We search for the pressure that sets the density of Tl (hcp) to 11.172 g/cm³ within 0.040 g/cm³. Each run uses PET-OMat-S in UPET. Calculations are available only at 0, 0.5, 1 and 2 GPa.

We start at 0 GPa. This gives 10.764 g/cm³.

The result to date is too low. The next step follows from the fact that pressure raises the density. Setting 1 GPa gives 11.146 g/cm³.

The target is met at 1 GPa, with 11.146 g/cm³. The search used two runs in total.